## Search among crystals that contain phosphorus for a crystal with a prescribed transverse speed of sound

Among 12 crystals that contain phosphorus, we searched for one with a transverse speed of sound of 4.90 km/s, within 0.10 km/s, calculating one candidate at a time with ABINIT 10.8.3 at the PBEsol level.

The mean atomic mass of each candidate, which was already known, is listed in the following table.

```
candidate    structure  mean atomic mass (u)
Al2GaP2N            Cm                 33.27
GaP        zinc blende                 50.35
AlB3P4           P-43m                 22.91
AlP        zinc blende                 28.98
Al2GaAs2P           Cm                 50.75
GaBP2            P-4m2                 35.62
Al3P2N            P3m1                 26.15
Al2GaSbP2           Cm                 51.23
B3PN2            I-4m2                 15.24
Al3BP4           P-43m                 26.96
AlGa2SbP2        I-4m2                 58.36
Al2GaPN2            Cm                 30.45
```

The choice among the candidates is guided by earlier results for crystals that contain phosphorus, in which a higher mean atomic mass mostly came with a lower transverse speed of sound. The first candidate is Al2GaP2N, with a calculated transverse speed of sound of 4.22 km/s. Since the result falls short of the target, we moved to a lower mean atomic mass and calculated Al3BP4 (26.96 u), obtaining 4.83 km/s. This crystal is therefore the one that was looked for, and the search ends after two runs.